Search among crystals of space group Fm-3m for a target Debye temperature

For 12 crystals of space group Fm-3m, the question is which one has a Debye temperature of 201 K within 10 K. Runs use PBEsol with the unnamed code, one crystal at a time. Earlier calculations give the mean nearest-neighbour distance of each candidate, listed below.

```json
[
  {"candidate": "Sr2HfSiO6", "mean nearest-neighbour distance (Å)": 2.0151},
  {"candidate": "Pt7Sb", "mean nearest-neighbour distance (Å)": 2.8081},
  {"candidate": "K2SeBr6", "mean nearest-neighbour distance (Å)": 2.8074},
  {"candidate": "Ba2AlOsS6", "mean nearest-neighbour distance (Å)": 2.5470},
  {"candidate": "Ba2AlOsO6", "mean nearest-neighbour distance (Å)": 2.1198},
  {"candidate": "Cs2GePbI6", "mean nearest-neighbour distance (Å)": 3.2095},
  {"candidate": "AlPd7", "mean nearest-neighbour distance (Å)": 2.7309},
  {"candidate": "AgPt7", "mean nearest-neighbour distance (Å)": 2.7768},
  {"candidate": "TaAlPb2O6", "mean nearest-neighbour distance (Å)": 2.0997},
  {"candidate": "CoPt7", "mean nearest-neighbour distance (Å)": 2.7435},
  {"candidate": "Y6Al2O", "mean nearest-neighbour distance (Å)": 2.5589},
  {"candidate": "Ba2AlOsSe6", "mean nearest-neighbour distance (Å)": 2.6844}
]
```

Among crystals of space group Fm-3m, a larger mean nearest-neighbour distance has mostly gone with a lower Debye temperature in earlier results. The choice of the next candidate relies on this, within crystals of space group Fm-3m only.

A first calculation for AgPt7 yields 273 K.

The result exceeds the target. Next is Pt7Sb, whose mean nearest-neighbour distance is larger at 2.8081 Å, and it gives 199 K.

This matches the target of 201 K within the tolerance, so the crystal is the one looked for.